The minimum direct gap of crystals of three elements and the search for a specified value

This search examines 15 crystals of three elements for a minimum direct gap of 3.544 eV, with a tolerance of 0.100 eV. Each candidate is calculated individually with B3LYP, using VASP. All structures were first relaxed using PBEsol, and the present calculations were performed on these relaxed structures. The mean atomic mass of each candidate is already known and is listed below.

\begin{tabular}{lrr}
\hline
candidate & structure & mean atomic mass (u) \\
\hline
TlTcO4 & I4\_1/a & 60.90 \\
TiSiO4 & F-43m & 23.32 \\
AlIn2N3 & P3m1 & 49.77 \\
AlInP2 & R3m & 50.94 \\
SiGeO4 & Cmmm & 27.45 \\
Ge5SnN8 & Pm & 42.42 \\
TiSi3O8 & Cmmm & 21.68 \\
HfTiO4 & Pmmn & 48.39 \\
VInO4 & I4\_1/a & 38.29 \\
Si2GeN4 & Pm & 26.40 \\
LiAuS2 & Pnnm & 67.01 \\
Ca2FeH6 & Fm-3m & 15.78 \\
K4ZnP2 & R-3m & 40.53 \\
Sc5In2N7 & C2/m & 39.46 \\
VInC2 & R3m & 47.45 \\
\hline
\end{tabular}

Since earlier results for crystals of three elements show a smaller minimum direct gap mostly where the mean atomic mass is higher, the candidates are chosen with this in view.

For SiGeO4, the first candidate, the minimum direct gap comes out as 5.396 eV. The value is above the target. A higher mean atomic mass is therefore sought, and VInC2 (47.45 u) is calculated next, giving 2.213 eV. A linear estimate from the last two results places the target near a mean atomic mass of 39.09 u. The nearest remaining candidate is Sc5In2N7, with 39.46 u, which yields 2.375 eV. Since the result is too low, the search moves to a lower mean atomic mass. The candidate VInO4, whose mean atomic mass is 38.29 u, gives 3.469 eV. This crystal therefore meets the target of 3.544 eV, and the search concludes after four runs.